The task is to find, among 9 point defects in crystals that contain germanium, a crystal whose substitution energy is 0.713 eV within 0.050 eV. I run SevenNet-l3i5 in SevenNet for one candidate after another. Here is the change in volume per atom of each candidate, as known from previous calculations.

| candidate | crystal structure | defect | change in volume (%) |
|---|---|---|---|
| PtGe | Pnma | Ga-doped, cell of 32 atoms | -0.12 |
| Ag2GeS3 | Cmc2_1 | Sn-doped, cell of 36 atoms | 1.49 |
| SiGe6 | R-3m | Bi-doped, cell of 42 atoms | 1.72 |
| Sc2Ge2O7 | C2/m | In-doped, cell of 33 atoms | 2.73 |
| SiGe2Pb | P-4m2 | Ga-doped, cell of 32 atoms | 0.55 |
| SiGe3 | R3m | In-doped, cell of 28 atoms | 1.65 |
| Si7Ge | R-3m | Sb-doped, +0.8% biaxial strain in the (0001) plane, cell of 32 atoms | 1.28 |
| ZrHfGe2O8 | I-4 | Si-doped, cell of 24 atoms | -1.62 |
| Si3Ge4Sn | P-43m | Al-doped, cell of 32 atoms | -0.99 |

I choose the candidates using a trend from earlier results: among point defects in crystals that contain germanium, the substitution energy is mostly higher where the change in volume per atom is larger.

1. The first candidate is Sb-doped Si7Ge, and its substitution energy comes out as 0.078 eV.
2. This is too low, so I take a crystal with a larger change in volume per atom next: Bi-doped SiGe6, whose change in volume per atom is 1.72 %. It gives 0.865 eV.
3. From a linear estimate through the last two results, I expect the target near a change in volume per atom of 1.64 %. The closest remaining candidate is In-doped SiGe3, at 1.65 %. It yields 0.554 eV.

At this point I have to report that the search found nothing. From the rule I followed and the results collected, the change in volume per atom of the wanted crystal should lie between 1.65 % and 1.72 %. No candidate still on my list has a change in volume per atom in that range. For comparison, the closest result was Bi-doped SiGe6's, 0.865 eV.